Finding the biaxial strain in the (0001) plane at which WMoS4 (P-6m2) reaches a target band gap

This search varies the biaxial strain in the (0001) plane for WMoS4 (P-6m2) until its band gap comes within 0.020 eV of 0.824 eV. Each run uses PBEsol in FLEUR. Structure relaxation precedes these calculations and uses PBE+D3(BJ). Runs are possible only at -3, -1.5, 0, +1.5 and +3 %.

Starting at -1.5 %, the calculation returns 0.789 eV. The value lies below the target, and a single point gives no direction. We therefore try 0 % and get 0.755 eV.

The linear estimate from the last two runs is about -3.0 %. We run at -3 %, the closest available setting, and get 0.831 eV. This lies within the tolerance, so the search ends after three runs.